# Matching a required density among crystals of space group P-43m

Which of 13 crystals of space group P-43m reaches a density of 4.994 g/cm³, within 0.200 g/cm³? Candidates are calculated one after another with r2SCAN in the unnamed plane-wave code. Known mean atomic mass for all candidates is listed below.

| candidate | mean atomic mass (u) |
|---|---|
| Ti4PdPt3Ge4 | 98 |
| Si4Ge3Sn | 56 |
| Li8Ag4BiSb3 | 66 |
| Hg3PbTe4 | 165 |
| Ti4NiPt3Ge4 | 94 |
| Y4Sb2Te3 | 109 |
| ZnHg3Se4 | 123 |
| Ga3AlAs4 | 67 |
| Mg3Cd3As4 | 71 |
| ScGa3N4 | 39 |
| Zn3As2P4 | 52 |
| GaSb3N4 | 61 |
| In4PN3 | 67 |

Earlier results for crystals of space group P-43m mostly pair a higher mean atomic mass with a higher density. The next candidate is chosen on that basis. Si4Ge3Sn is calculated first and gives 4.096 g/cm³. The result is below target. Next is Mg3Cd3As4, with a higher mean atomic mass of 71 u, giving 4.830 g/cm³. With this result inside the tolerance, this crystal is the answer. The search ends.